The task is to find, among 14 crystals of space group Cm that contain selenium, one with a formation energy of -0.4005 eV/atom ± 0.0400 eV/atom. Candidates are calculated one by one with r2SCAN in GPAW. The mean atomic mass of each candidate is already known:

| candidate | mean atomic mass (u) |
|---|---|
| Sn2Bi2Se5 | 117 |
| Cd2Hg3Te4Se | 142 |
| TiSn3Se4S4 | 71 |
| Cd3Pb9Te6SeS5 | 134 |
| Zn3SeS2 | 57 |
| Mg2ZnCdSeS3 | 50 |
| Sn2Pb4Te4SeS | 141 |
| Ge2SnTe2Se | 100 |
| Cs4Te5Se | 125 |
| Cd3HgSe2S2 | 95 |
| Bi3AsTe5Se | 142 |
| Mg3CdSe4 | 63 |
| Cd7Te5SeS | 110 |
| Cd4Te3Se | 114 |

Earlier results on crystals of space group Cm that contain selenium give a trend. Where the mean atomic mass is higher, the formation energy is mostly higher. The choice of candidate follows it.

First comes Mg2ZnCdSeS3, with a formation energy of -1.2353 eV/atom.

This is below the target. A candidate with a higher mean atomic mass is needed, and Cs4Te5Se (125 u) is chosen. It gives -0.9098 eV/atom.

The value is too low. So the next pick is Cd2Hg3Te4Se, whose mean atomic mass is higher, at 142 u. It gives -0.3775 eV/atom.

This crystal meets the target of -0.4005 eV/atom. The search stops here.